The aim is to find the biaxial strain in the (001) plane that brings the in-plane stress of WSi2 (I4/mmm) to −5.720 GPa, within a tolerance of 0.500 GPa. The calculations are carried out with PBEsol in GPAW. It should be recorded that runs were possible at -1, -0.5, +0.5 and +1 % and at no other settings.

The first run, at −0.5 %, gave −2.764 GPa.

Since the value so far is too high and more stretching needs more tensile stress, the search continued with −1 %. This run gave −5.604 GPa.

The target is thus met within the tolerance, and the search concludes.